At which biaxial strain in the (001) plane does the density of La2AlRuO6 (I4/m) reach 7.336 g/cm³, within 0.009 g/cm³? Calculations with PBEsol in VASP answer this. The choice of setting is restricted to -1, -0.5, 0, +0.5 and +1 %.

The search begins at 0 %, giving 7.286 g/cm³. With the value too low and given that stretching a crystal usually lowers its density, the next run uses −0.5 %. It gives 7.331 g/cm³. This meets the target within the tolerance, and no further runs are needed.